Searching crystals that contain manganese for a wanted Fermi velocity

The search runs over 10 crystals that contain manganese. The target Fermi velocity is 3.278 ×10⁵ m/s, within 0.060 ×10⁵ m/s. One candidate at a time gets a PBE calculation in SIESTA 5.4.2. The geometries were fixed in advance. They had been relaxed with PBEsol.

Each candidate comes with a known mean atomic mass. The table shows these values.

```
candidate  structure  mean atomic mass (u)
LaMnGa2       P4/mmm                    83
Ti2MnIr       P4/mmm                    86
Mn2GaRh       P4/mmm                    71
MnAlAu2      Heusler                   119
MnNiRhSn       F-43m                    84
Ti2MnCo       P4/mmm                    52
Mn2AuIr       P4/mmm                   125
MnFeNiPt        P4mm                    91
TiVMnCo         P4mm                    53
Ti2MnRh       P4/mmm                    63
```

Earlier results for crystals that contain manganese show a trend. Those with a higher mean atomic mass mostly have a higher Fermi velocity. We use this to guide the choice.

The search begins with MnFeNiPt. Its Fermi velocity is 3.967 ×10⁵ m/s. The value is above the target. Next comes a crystal with a lower mean atomic mass: LaMnGa2, at 83 u. Its result is 3.253 ×10⁵ m/s. This is close enough to 3.278 ×10⁵ m/s. So this crystal is the one we wanted.